At which strain along [100] under uniaxial stress does the volume per atom of ZrHfSi2 (P4/mmm) reach 19.42 Å³, within 0.01 Å³? We answer this with r2SCAN calculations in VASP 6.6.1. Our choice is restricted to 0, +1, +2 and +3 %, because these are the only settings at which a run can be done.

We begin with 0 %, which gives 19.37 Å³. So far the result is too low. We know that stretching a crystal usually gives it more volume, and this tells us which side to move to. The next setting is +1 %, and it gives 19.42 Å³. That is within the tolerance, and the search ends here.